The search covers 13 crystals of three elements, with the aim of finding an effective hole mass of 1.537 mₑ (tolerance 0.030 mₑ). Candidates were calculated one after another with PBE in SIESTA 5.4.2. All crystal structures were relaxed beforehand with PBE+D3(BJ). The band gap of each candidate, taken from earlier calculations, is listed below.

```
candidate,band gap (eV)
HfPtS4 (P2/m),0.641
LuYCl6 (C2),4.526
Sn3SeS5 (P3m1),0.838
Hf3Se2S4 (Cm),0.653
HfSn2S6 (R-3),0.411
MgSn3O4 (Amm2),0.842
PtSnS4 (P3m1),0.726
ZnSn3O4 (Amm2),0.742
W3MoS8 (Imm2),0.854
Hf3SeS5 (P3m1),0.510
HfPt2S6 (C2/m),0.768
WMo3S8 (P-6m2),0.779
W3MoSe8 (Pmm2),0.852
```

Within crystals of three elements, earlier results link a larger band gap to a larger effective hole mass in most cases. The candidates were chosen on this basis. The search starts with WMo3S8, which gives 0.691 mₑ. This is below the target, so a crystal with a larger band gap was chosen next: LuYCl6, whose band gap is 4.526 eV. It gives 1.545 mₑ. This crystal meets the criterion, and the search stops here.